Screening of crystals that contain titanium for a given Debye temperature

Calculations with PBEsol in the unnamed plane-wave code were used to find which of 14 crystals that contain titanium has a Debye temperature of 247.1 K, within 20.0 K. We calculated one candidate at a time. The table below lists the volume per atom of each candidate, taken from earlier calculations.

| candidate | volume per atom (Å³) |
|---|---|
| TiNbCN (I4_1md) | 10.2 |
| TiO2 (Pa-3) | 9.5 |
| Ti2SiGeO8 (Immm) | 9.5 |
| ZrTi3N4 (Pm-3m) | 10.0 |
| Ti3Au (Cu3Au type) | 16.2 |
| TiTa2NbGe4 (I-4m2) | 17.4 |
| TiNiSi4 (R-3m) | 14.4 |
| ZrTiSi (P-62m) | 17.2 |
| Ti5Cu3 (P4/mmm) | 14.6 |
| TiTaN2 (P-6m2) | 9.9 |
| Ti2WMoSi4 (Pmm2) | 14.3 |
| TiNbCu2 (Pmmm) | 14.1 |
| TiAgPt2 (P-6m2) | 15.5 |
| Ti2VMoN2 (Imm2) | 11.7 |

In earlier results for crystals that contain titanium, crystals whose volume per atom is larger mostly have a lower Debye temperature. We rely on this trend when selecting candidates.

We started with Ti2VMoN2, which gave 576.5 K.

To lower the result, the next candidate needed a larger volume per atom. TiAgPt2, with 15.5 Å³, gave 258.8 K.

It is therefore the crystal that was looked for. The search required two runs.